Progress on matching a set electron affinity among films that contain selenium

The question for this part of the work was which of 14 films that contain selenium reaches an electron affinity of 2.560 eV, within 0.070 eV. We answered it with PBE calculations in GPAW 26.7.0, one candidate after another. Earlier calculations have already given the band gap for every candidate, and these values are collected in the following table.

| candidate | crystal structure | film | band gap (eV) |
|---|---|---|---|
| RbLuSe2(11-20) | R-3m | 4.2 Å | 2.486 |
| Pb3TeSe2(100) | Immm | 12.8 Å | 1.003 |
| Sn3Te2Se(11-20) | P-3m1 | 8.9 Å | 0.635 |
| GaSe(11-20) | NiAs type | 7.7 Å | 0.657 |
| BaSe(001) | rock salt | 6.7 Å | 2.146 |
| Zn3TeSeS(11-20) | P3m1 | 8.2 Å | 1.825 |
| LiSbSe2(010) | Cm | 5.7 Å | 0.784 |
| Cd3Te2Se(11-20) | P3m1 | 9.2 Å | 1.306 |
| Hg5Te3Se2(100) | Imm2 | 4.6 Å | 1.237 |
| Pb3SeS2(100) | C2/m | 12.9 Å | 1.002 |
| Pb6SeS5(010) | C2/m | 12.8 Å | 1.117 |
| BiSeI(010) | Pnma | 4.2 Å | 2.034 |
| Hg2SeS(11-20) | P3m1 | 8.7 Å | 0.917 |
| ZnHg2Te2Se(100) | I-4m2 | 4.5 Å | 1.180 |

Within films that contain selenium, earlier results show the band gap and the electron affinity moving in opposite directions for the most part, with a larger band gap mostly meaning a smaller electron affinity, and this informed the order of the search.

The first candidate was Sn3Te2Se(11-20), whose electron affinity came out as 3.945 eV.

This is too high, so we turned next to a crystal with a larger band gap, namely Zn3TeSeS(11-20), whose band gap is 1.825 eV. It gave 3.727 eV.

The result was too high. We therefore chose a candidate with a larger band gap, RbLuSe2(11-20) with 2.486 eV, and obtained 2.543 eV.

This is the crystal that was sought, so the search ended here after three runs.